**Which strain along [100] under uniaxial stress brings the volume per atom of HfGePb2N4 (Cm) to its target value**

For HfGePb2N4 (Cm) we set out to find the strain along [100] under uniaxial stress at which its volume per atom reaches 16.881 Å³, within 0.010 Å³, by calculation with PBE in VASP 6.6.1. The set of settings we were able to run comprises 0, +1, +2 and +3 % and nothing else.

At 0 %, the first calculation returned 16.790 Å³.

Since stretching a crystal usually gives it more volume, and the value found so far was too low, the search shifted to +2 %, where the result was 16.968 Å³.

A straight line through the last two runs reaches the target at about +1.0 %. The nearest available setting is +1 %, and the run there gave 16.878 Å³.

That is close enough to the target of 16.881 Å³, and no further runs were needed.